We searched for the biaxial strain in the (001) plane that brings the in-plane stress of ZrTiNbN3 (I4mm) to -4.9 GPa within 0.7 GPa, calculating each setting with PBE in Quantum ESPRESSO. Calculations are available only at -1, -0.5, +0.5 and +1 %, so the answer is limited to these settings.

The first run, at +1 %, gives 6.0 GPa. The value so far is too high, and since more stretching needs more tensile stress, the next run moved to +0.5 %, which gave 3.1 GPa. The last two runs, joined by a straight line, suggest roughly -0.88 %, and the nearest setting we could use, -1 %, yields -6.8 GPa. A straight line through the last two runs reaches the target at about -0.71 %. The nearest available setting is -0.5 %, which gives -3.3 GPa. No setting meets the tolerance. The target of -4.9 GPa lies between the results at the neighbouring settings -1 % and -0.5 %, but neither is close enough. The nearest is -0.5 %, with -3.3 GPa, and a straight line between the two results reaches the target at about -0.73 %.